A crystal with a given shear modulus among crystals that contain copper

We look among 12 crystals that contain copper for a shear modulus of 28 GPa within 1 GPa, calculating one candidate after another with SevenNet-0 in SevenNet 0.13.0. Known volumes per atom of the candidates, from earlier calculations:

| candidate | structure | volume per atom (Å³) |
|---|---|---|
| Zn3Cu2O5 | R3m | 12.12 |
| Al5Ni3Cu2 | C2/m | 13.28 |
| LuCuO3 | cubic perovskite | 10.50 |
| Cu2PF | P-4m2 | 13.34 |
| Al3Cu5 | P2/m | 12.81 |
| Cu3Ir | R-3m | 12.96 |
| CoCu2Sn | Cmcm | 13.88 |
| Al2CuPt | P3m1 | 15.06 |
| HfZnCu2S4 | I-42m | 20.21 |
| AlGa2Cu3O6 | C2/m | 10.97 |
| In7Cu4Sb | R3m | 22.23 |
| CoCu2Mo | Amm2 | 12.58 |

The choice is guided by earlier results for crystals that contain copper: a larger volume per atom mostly means a lower shear modulus.

Start with In7Cu4Sb: 10 GPa. Too low. Next is HfZnCu2S4, whose volume per atom is smaller (20.21 Å³). Result: 18 GPa. Below the target, so a smaller volume per atom is needed: Al2CuPt, at 15.06 Å³, gives 22 GPa. Too low, hence CoCu2Sn, with volume per atom 13.88 Å³, which is smaller. It gives 32 GPa. Result: none found. The results so far and the search rule place the wanted volume per atom between 13.88 Å³ and 15.06 Å³, but no untried candidate lies in that range. Closest: CoCu2Sn, with 32 GPa.